## How to pick, from crystals of space group P-4m2, a crystal with a chosen maximum zone-centre phonon frequency without LO shift

The task is to pick, from 15 crystals of space group P-4m2, the one whose maximum zone-centre phonon frequency without LO shift is 774.9 cm⁻¹ within 20.0 cm⁻¹. We work through the candidates one by one, using PBE in VASP 6.6.1.

The following table collects the mean nearest-neighbour distance of each candidate from earlier calculations.

```
candidate    mean nearest-neighbour distance (Å)
MgZnS2                                      2.39
Na2InAgP2                                   2.79
Na2LiInP2                                   2.73
Ge2SnPb                                     2.73
GaAl3As4                                    2.48
ZnCdTe2                                     2.74
GaIn3Bi2As2                                 2.74
Al4AsP3                                     2.40
Hg2TeSe                                     2.77
Ga4AsP3                                     2.40
HfTiO4                                      1.98
Al2GaInN4                                   1.96
GaInP2                                      2.45
ZnBeS2                                      2.19
GeSiC2                                      1.93
```

Earlier results for crystals of space group P-4m2 show that those with a larger mean nearest-neighbour distance mostly have a lower maximum zone-centre phonon frequency without LO shift. We can use this to guide our choice.

1. We start with Al4AsP3. The calculation gives 450.5 cm⁻¹.
2. We are below the target, so we go to Al2GaInN4, whose mean nearest-neighbour distance of 1.96 Å is smaller. This gives 738.6 cm⁻¹.
3. The result is below the target. Following the rule of thumb, we move to a smaller mean nearest-neighbour distance and choose GeSiC2 (1.93 Å), which gives 762.5 cm⁻¹.

This crystal matches the target closely enough, and the search is complete.